For CdF2 (fluorite), the pressure is sought at which the lattice parameter a equals 5.3167 Å, within 0.0030 Å. Calculations with LDA, carried out in CP2K, provide the answer. It should be understood that results can be obtained solely at 0, 1.5, 3 and 4.5 GPa.

The initial run is made at 3 GPa. It gives 5.2988 Å. At this stage the result is too low. It is known that pressure usually shortens the lattice parameters, and the search therefore moves to 0 GPa, where the value is 5.3394 Å.

On a linear estimate from the preceding two runs, the target should be met near 1.7 GPa. The next run is at 1.5 GPa, the nearest setting available, and gives 5.3184 Å. With 5.3184 Å at 1.5 GPa, the target is met after three runs.